Problem: which of 12 crystals that contain gallium has a mean nearest-neighbour distance of 1.816 Å within 0.030 Å? The mean nearest-neighbour distance is calculated one candidate at a time with PET-MAD-S 1.6 in UPET. The following table gives the known mean atomic mass of all candidates.

| candidate | structure | mean atomic mass (u) |
|---|---|---|
| Rb4VGaF12 | P-3m1 | 38.4 |
| AlGa6InAs8 | I-42m | 72.5 |
| ScGaGeTe4 | I-4m2 | 99.7 |
| MgGa2SiO6 | P-6m2 | 28.8 |
| Ga3Pt2Sn | R3m | 119.7 |
| Ga2BiSb | Pmm2 | 117.5 |
| Ga3SbN4 | P3m1 | 48.4 |
| Al2GaIn5Sb2As6 | Pm | 86.9 |
| NaGaS2 | I-42d | 39.2 |
| Ga6As5N | P31m | 67.2 |
| GaAgO2 | P6_3/mmc | 52.4 |
| GaIn5As6 | Cm | 91.1 |

For crystals that contain gallium, earlier results indicate that the mean nearest-neighbour distance is mostly larger where the mean atomic mass is higher. The search uses this as a guide.

1. ScGaGeTe4 is calculated first. Its mean nearest-neighbour distance is 2.915 Å.
2. Too high. Next: MgGa2SiO6, with a lower mean atomic mass (28.8 u). Result: 1.815 Å.

The tolerance is met, and this crystal is the one looked for. The search took two runs.